I wanted to know at which pressure the band gap of ScAgF4 (P4/mmm) reaches 2.190 eV, within 0.020 eV. I answered this with calculations using PBEsol in VASP. Calculations are possible at 0, 4, 8 and 16 GPa only, and at no other setting.

A first calculation at 0 GPa gives 2.293 eV.

My first run used a setting at one end of the range, and its value came out too high. That leaves only the settings on one side, so I ran 8 GPa next. It gives 2.108 eV.

Taking the last two runs and joining them by a straight line gives about 4.5 GPa for the target. Running 4 GPa, the closest available, gives 2.194 eV.

I accepted this value, since it lies within the tolerance, and made no further runs.